At which pressure does the transverse speed of sound of Al (fcc) come to 4.0 km/s, within 0.1 km/s? We answer this with PET-OMAD-S calculations in UPET 0.3.1. Runs are available at 0, 3, 6 and 12 GPa and at no other setting.

We start at 12 GPa and obtain 4.4 km/s.

With the first run at an end setting already too high, the search continues in the one direction left open. It tries 6 GPa and obtains 4.0 km/s. The value is close enough to the target, so the search concludes after two runs.